### MgI2 (CdI2 type): adjusting share of I replaced by Cl to reach a given mean nearest-neighbour distance

We looked for the share of I replaced by Cl that brings the mean nearest-neighbour distance of MgI2 (CdI2 type) to 2.5355 Å (tolerance 0.0100 Å), calculating with rev-vdW-DF2 in VASP. We can carry out calculations at 0, 16.7, 83.3 and 100 %, and at no other settings.

We started at 100 %, which gives 2.5071 Å. The opening run used the end setting and fell short. Only one side of the range is left to try, so the next run uses 83.3 %, giving 2.5408 Å. This is close enough to 2.5355 Å, and the search ends after two runs.